Search among crystals that contain chlorine for a target longitudinal speed of sound

Which of 9 crystals that contain chlorine has a longitudinal speed of sound of 2.4 km/s, within 0.1 km/s? The longitudinal speed of sound is calculated with PBE+D3 in CP2K 2026.2, one candidate at a time.

Each candidate's mean atomic mass is known beforehand and shown in the table below.

\begin{tabular}{lrr}
\hline
candidate & structure & mean atomic mass (u) \\
\hline
Cd3Bi2S2Cl8 & C2/m & 73.5 \\
CsRb3Br2Cl2 & I4/mmm & 77.5 \\
NaCl & rock salt & 29.2 \\
CsRbCl2 & R-3m & 72.3 \\
Li4ZnCdCl8 & F-43m & 34.9 \\
Cs3RbBr2Cl2 & I4/mmm & 89.4 \\
Li2CdCl4 & spinel & 38.3 \\
LiCl & rock salt & 21.2 \\
AgCl & rock salt & 71.7 \\
\hline
\end{tabular}

Earlier results for crystals that contain chlorine show that those with a higher mean atomic mass mostly have a lower longitudinal speed of sound, and this guides the choice. CsRb3Br2Cl2 is the first candidate. Its longitudinal speed of sound is 2.6 km/s. Cs3RbBr2Cl2 follows, as its mean atomic mass of 89.4 u is higher and the last result was too high. The result is 2.4 km/s. With the target of 2.4 km/s met within the tolerance, this crystal is the one that was looked for.